The search covers 10 crystals that contain aluminium, with a target minimum direct gap of 3.18 eV and a tolerance of 0.10 eV. The minimum direct gap of one candidate at a time is calculated with HSE06 in the unnamed plane-wave code. All structures were relaxed with PBEsol before these calculations. The mean atomic mass of each candidate is already known and is listed below.

| candidate | structure | mean atomic mass (u) |
|---|---|---|
| Al2O3 | R3m | 20.39 |
| ZnAlGaO4 | R3m | 32.30 |
| Al2GaInP4 | R3m | 45.30 |
| LiAlCo4Se8 | F-43m | 64.39 |
| Al2In4AsP5 | Pmm2 | 61.92 |
| AlP | wurtzite | 28.98 |
| YAl2InN4 | P-42m | 39.21 |
| ScAl2N3 | P3m1 | 23.49 |
| SrHfAl2O6 | R32 | 41.61 |
| Sc3Al5N8 | Pm | 23.86 |

In earlier results for crystals that contain aluminium, the minimum direct gap is mostly smaller when the mean atomic mass is higher. This relation is used to select the next candidate. For Al2O3, the first candidate, the minimum direct gap comes out as 5.94 eV. Since the value exceeds the target, a crystal with a higher mean atomic mass is chosen next. This is Al2GaInP4, at 45.30 u, which gives 2.22 eV. A straight line through the last two results puts the target at a mean atomic mass of about 38.87 u. Of the remaining candidates, YAl2InN4 comes nearest (39.21 u) and gives 3.15 eV. This lies inside the tolerance, which identifies this crystal as the one sought.